### The density of ZnCdFeNi (Pmm2) as a function of biaxial strain in the (001) plane: locating the target

The question for ZnCdFeNi (Pmm2) is at which biaxial strain in the (001) plane its density reaches 8.229 g/cm³, within 0.010 g/cm³. We are answering it with MACE-MPA-0 calculations in MACE 0.3.16. We can carry out the calculations at -2.4, -1.2, 0, +1.2 and +2.4 %, and at no other settings.

Starting from -1.2 %, we get 8.428 g/cm³. So far the result is too high. Since stretching a crystal usually lowers its density, we moved to 0 % next, and that gave 8.360 g/cm³. Following a straight line through the last two runs, the target should be near +2.3 %. At +2.4 %, the nearest setting available, we get 8.222 g/cm³. This is close enough to the target of 8.229 g/cm³, and we stop after three runs.